Here, PBEsol calculations in Quantum ESPRESSO locate the biaxial strain in the (11-20) plane that gives NaLiNb2O6 (R3) a strain normal to the plane of -0.60 % to within 0.10 %. Only the settings -2, -1, +1 and +2 % are available for this search.

The search begins at +2 %, which yields -1.10 %. The current value is too low. It is known that a crystal that is stretched in a plane usually gets thinner across it. This points the search to +1 %, and the run there gives -0.58 %. This meets the target of -0.60 % within the tolerance, so no further run follows.